Goal: a mean nearest-neighbour distance of 1.943 Å for TiSiC2 (P3m1), within 0.001 Å, by varying the strain along [0001] under uniaxial stress. All runs use PBE in the unnamed code. Calculations can be run at -3, -2, -1 and 0 % and at no other settings.

Starting at -3 %, the result is 1.931 Å.

The current value is too low. Since stretching a crystal usually moves its atoms apart, the next run uses -1 %, which gives 1.941 Å.

Continuing in the same direction to 0 % gives 1.947 Å.

The results for -1 % and 0 % bracket 1.943 Å, and no setting lies between them. Both miss the tolerance. -1 % is the closer, at 1.941 Å. A straight line through the two results crosses the target at about -0.7 %.